# Finding a target elastic constant C44 among crystals of space group P4/mmm

Among 11 crystals of space group P4/mmm, which one comes to an elastic constant C44 of 36.47 GPa, within 4.00 GPa? To find out, PET-OMat-S calculations are run in UPET 0.3.1, one crystal at a time. From previous calculations, the mean nearest-neighbour distances of the candidates are:

| candidate | mean nearest-neighbour distance (Å) |
|---|---|
| MgPbBi2 | 3.31 |
| Al5FeCu4 | 2.54 |
| Sr6SbPN2 | 2.78 |
| Na4SrSe2I2 | 2.96 |
| NiRuSi2 | 2.48 |
| LaAl2BiO6 | 2.05 |
| Sc6AlGaC2 | 2.43 |
| NiAgIr2 | 2.69 |
| Li3Mn | 2.80 |
| TaCu2Ru | 2.59 |
| TaNbSi2 | 2.58 |

The choice is guided by a trend seen earlier for crystals of space group P4/mmm. Those with a larger mean nearest-neighbour distance mostly show a lower elastic constant C44. The search begins with NiRuSi2, whose elastic constant C44 is 71.74 GPa. Too high, so a larger mean nearest-neighbour distance is wanted next. NiAgIr2, with 2.69 Å, gives 105.07 GPa. Against expectation, the result for NiAgIr2 is further off. So more than the mean nearest-neighbour distance matters, and we keep searching. Since the value lies above the target, we take Na4SrSe2I2, whose mean nearest-neighbour distance is larger at 2.96 Å. Its result is 5.39 GPa. From the last two results, a straight line meets the target at a mean nearest-neighbour distance of roughly 2.88 Å. Among those left, Li3Mn is nearest with 2.80 Å, and its result is 14.78 GPa. The value falls short, so the next choice is Sr6SbPN2, with a smaller mean nearest-neighbour distance of 2.78 Å. It comes out at 34.05 GPa. Since this lies within the tolerance, the search ends with this crystal.